### How the transverse strain of ZrVCN (R3m) responds to strain along [0001] under uniaxial stress

The target is a transverse strain of -0.272 % for ZrVCN (R3m), with a tolerance of 0.030 %. The setting varied is the strain along [0001] under uniaxial stress. Each run uses PBEsol in ABINIT 10.8.3. The set of possible settings was limited to -1, -0.5, +0.5 and +1 %.

The first run, at +0.5 %, gives -0.128 %.

The value obtained so far is too high. Since a crystal that is stretched in one direction usually shrinks across it, the search moves to +1 %. This run gives -0.258 %. The tolerance is met, and the search stops after two runs.